We seek, among 11 indium-doped crystals that contain arsenic, a crystal whose gap between filled and empty levels equals 1.104 eV to within 0.050 eV. Each candidate is computed in turn with PBE in VASP 6.6.1. Earlier calculations give the distance to the site's neighbours of each candidate, as listed below.

| candidate | crystal structure | defect | mean distance to neighbours (Å) |
|---|---|---|---|
| Al2SbAs | P-4m2 | In-doped, cell of 32 atoms | 2.740 |
| Mg3SbAs | Pmm2 | In-doped, cell of 30 atoms | 3.107 |
| Al4AsP3 | R3m | In-doped, cell of 32 atoms | 2.536 |
| Al3GaAs3P | R3m | In-doped, cell of 32 atoms | 2.578 |
| CdSiAs2 | I-42d | In-doped, cell of 32 atoms | 2.710 |
| Ga4As3P | P3m1 | In-doped, cell of 32 atoms | 2.582 |
| GaAl3As4 | Pm | In-doped, cell of 32 atoms | 2.640 |
| Mg2CdAsP | P3m1 | In-doped, cell of 30 atoms | 2.692 |
| AlGaSbAs | P3m1 | In-doped, cell of 36 atoms | 2.741 |
| Ga3SbAs2 | I-4m2 | In-doped, cell of 30 atoms | 2.668 |
| Sr2TlAsI2 | P-6m2 | In-doped, +0.75% biaxial strain in the (0001) plane, cell of 24 atoms | 3.536 |

Guided by earlier results for indium-doped crystals that contain arsenic, in which a larger distance to the site's neighbours mostly accompanies a smaller gap between filled and empty levels, the search picks candidates accordingly.

1. Starting with In-doped Mg2CdAsP yields 0.000 eV.
2. A smaller distance to the site's neighbours is needed, and In-doped Al4AsP3 (2.536 Å) is calculated next, returning 1.397 eV.
3. Linear estimation from the latest pair suggests a distance to the site's neighbours near 2.569 Å, so In-doped Al3GaAs3P (2.578 Å) is next, yielding 1.189 eV.
4. A larger distance to the site's neighbours is needed, and In-doped GaAl3As4 (2.640 Å) is calculated next, returning 1.083 eV.

This identifies the crystal sought, which concludes the search.